# What share of Rb replaced by K gives RbTaO3 (C2/m) the wanted lattice parameter c

Aim of these runs: find the share of Rb replaced by K at which the lattice parameter c of RbTaO3 (C2/m) comes to 8.316 Å within 0.020 Å. Method: SevenNet-l3i5, program: SevenNet 0.13.0. Runs are possible at 0, 25, 50, 75 and 100 % only, so I have to work with those points.

First run at 50 %: 8.109 Å. That is too low, and one run does not tell me which way to move, so I try 100 % next. It gives 7.932 Å. The last step went the wrong way. At 25 %, on the opposite side, I get 8.228 Å. Taking the last two points as a straight line puts the target at roughly 3 %, so I go to 0 %, the nearest setting. It gives 8.312 Å. This is close enough to 8.316 Å, and the search ends.

Below is each run from the steps above, kept in the order I carried them out.

| share replaced (%) | c (Å) |
|---|---|
| 50 | 8.109 |
| 100 | 7.932 |
| 25 | 8.228 |
| 0 | 8.312 |